This search looks for the pressure that gives TaNbN2 (Cm) a mean nearest-neighbour distance of 1.959 Å, with a tolerance of 0.001 Å. All runs use PBEsol in VASP. Runs are available only at 0, 3, 6 and 12 GPa.

The first run, at 0 GPa, gives 1.971 Å.

So far the value was too high. The next setting, 6 GPa, lies on the side indicated by the fact that pressure usually brings the atoms closer together. Its result was 1.958 Å.

This lies within the tolerance of the target, so the search ends.